# Tuning the c-axis Drude plasma energy of Tl (hcp) by pressure

We want the pressure at which Tl (hcp) has a c-axis Drude plasma energy of 8.5 eV, to within 0.1 eV. To find it we run PBE in GPAW 26.7.0 at several settings. Calculations can be done at 0, 1.5, 3 and 4.5 GPa, and at no other setting.

Our first setting is 0 GPa. It gives 8.2 eV. The first run sat at one end of the available range and came out too low, so only settings on one side remain. The next run uses 3 GPa and gives 8.9 eV.

A straight line through the last two runs reaches the target at about 1.3 GPa. The nearest setting we can use is 1.5 GPa, and it gives 8.5 eV. This is within the tolerance, and the search is complete after three runs.

The runs described above are listed below in the order in which they were made.

```
pressure (GPa)  c-axis Drude plasma energy (eV)
0                                           8.2
3                                           8.9
1.5                                         8.5
```